Which of the crystals of four elements has the maximum zone-centre phonon frequency without LO shift we want

Among 9 crystals of four elements, we want the one that reaches a maximum zone-centre phonon frequency without LO shift of 359.03 cm⁻¹, within 10.00 cm⁻¹. We compute the maximum zone-centre phonon frequency without LO shift with PET-OMat-S in UPET 0.3.1, one crystal after another.

Earlier calculations tell us the mean nearest-neighbour distance of all the candidates. Let us write them down.

```
candidate     structure  mean nearest-neighbour distance (Å)
Sr2ZrTaO6        P4/mmm                                 2.21
V2CuAuSe4         P-6m2                                 2.41
GaCo3SnS2          R-3m                                 2.28
HfVSiC              R3m                                 2.25
ZrHfCN             P3m1                                 2.30
InB4PN4             R3m                                 1.68
Co3Ni5Si2Ge2       P3m1                                 2.34
TiAl4Ag2Mo       P4/mmm                                 2.73
TiIrRu2O8          Cmm2                                 1.97
```

Earlier results for crystals of four elements show that those with a larger mean nearest-neighbour distance mostly have a lower maximum zone-centre phonon frequency without LO shift. We use that to pick which candidate to try.

Our first calculation, for HfVSiC, gives a maximum zone-centre phonon frequency without LO shift of 623.90 cm⁻¹.

That lands too high. We choose V2CuAuSe4, which has a larger mean nearest-neighbour distance of 2.41 Å, and get 358.56 cm⁻¹.

That matches what we want, so this crystal is our answer.